This search asks which of 11 crystals of two elements has a minimum direct gap of 3.1 eV to within 0.2 eV. Candidates are calculated one by one with PBE, using GPAW. Structure relaxation had been done separately, with LDA. Each candidate's mean atomic mass is available in advance, as listed below.

| candidate | structure | mean atomic mass (u) |
|---|---|---|
| SiC | P3m1 | 20.05 |
| SnO2 | P3_121 | 50.24 |
| Si3N4 | P31c | 20.04 |
| AlSb | wurtzite | 74.37 |
| CaF2 | fluorite | 26.02 |
| GaN | rock salt | 41.87 |
| FeSe2 | Pnnm | 71.26 |
| SnO2 | Pbcn | 50.24 |
| CdTe | wurtzite | 120.00 |
| Li2O | Pn-3m | 9.96 |
| CsCl | CsCl type | 84.18 |

For crystals of two elements, earlier results suggest that as the mean atomic mass rises, the minimum direct gap tends to fall. That helps in choosing which candidate to try.

The search begins with AlSb. Its calculated minimum direct gap is 1.1 eV. That falls short. A crystal with a lower mean atomic mass is next, namely GaN at 41.87 u, giving 3.1 eV. So this is the crystal that matches the target of 3.1 eV, and the search ends.